Control of the thickness of a film with (100) faces to set the mean nearest-neighbour distance of Si2SnC3 (Imm2)

For Si2SnC3 (Imm2), the thickness of a film with (100) faces required for a mean nearest-neighbour distance of 1.8979 Å within 0.0010 Å is located by successive PBE runs in VASP 6.6.1. Calculations are available only at the following settings: 4.9, 6.5, 8.1 and 9.7 Å.

The first setting, 4.9 Å, yields 1.8699 Å.

An extreme setting was tried first. Its result was too low, which leaves only the settings on one side of it. Of these, 8.1 Å is run next and gives 1.8927 Å.

The step went the right way but fell short. A run further on, at 9.7 Å, yields 1.8974 Å.

The target is met at 9.7 Å with 1.8974 Å, after three runs in total.